**Adjustment of the mean nearest-neighbour distance of Sn4Se3S5 (R3m) through the share of Se replaced by Te**

Calculations with PET-OMat-S, performed in UPET 0.3.1, are used to find the share of Se replaced by Te that brings the mean nearest-neighbour distance of Sn4Se3S5 (R3m) to 2.641 Å within 0.003 Å. Only the settings 0, 33.3, 66.7 and 100 % could be sampled in the runs.

Starting at 33.3 %, the calculation yields 2.657 Å. A second run is required because the first value lies above the target and a single point does not indicate the direction. At 100 %, 2.703 Å is obtained. A straight line through the last two results reaches the target at about 10 %. The nearest available setting, 0 %, gives 2.639 Å. The target value, 2.641 Å, is thus reached within the tolerance, and the search was stopped.

The calculations discussed in this section are collected below, listed in the order in which they were made.

| share replaced (%) | mean nearest-neighbour distance (Å) |
|---|---|
| 33.3 | 2.657 |
| 100 | 2.703 |
| 0 | 2.639 |